Question: at what pressure does the lattice parameter a of FePd (CsCl type) reach 3.031 Å, within 0.001 Å? I answered this with r2SCAN calculations in VASP. Only 0, 1.5, 3 and 4.5 GPa can be run, and nothing in between.

The initial calculation at 3 GPa gives 3.022 Å. Current result: too low. Pressure usually shortens the lattice parameters, so the correction points one way, and 0 GPa is the next run. It gives 3.040 Å.

Fitting a line through the last two results puts the target near 1.5 GPa. I ran the nearest setting, 1.5 GPa: 3.031 Å. That is close enough to 3.031 Å to be within the tolerance, so no further runs are needed.